Which strain along the line at right angles to a shortest lattice vector under uniaxial stress gives WMoS4 (single layer) the wanted ionisation energy

At which strain along the line at right angles to a shortest lattice vector under uniaxial stress does the ionisation energy of WMoS4 (single layer) reach 5.812 eV, within 0.005 eV? We answer this with PBE calculations in VASP 6.6.1. The available runs cover 0, +1.5, +3 and +4.5 % and no other settings.

A first run at +4.5 % yields 5.715 eV. Run one was made at the edge of the available settings. Its value was too low, which leaves settings on one side only. Setting +1.5 % comes next and gives 5.788 eV.

A straight line through the last two runs reaches the target at about +0.5 %. The nearest available setting is 0 %, which gives 5.811 eV. The result is close enough to 5.812 eV, and no further runs are needed.

All runs so far are collected below in the order they were carried out.

```json
[
  {"strain (%)": 4.5, "ionisation energy (eV)": 5.715},
  {"strain (%)": 1.5, "ionisation energy (eV)": 5.788},
  {"strain (%)": 0, "ionisation energy (eV)": 5.811}
]
```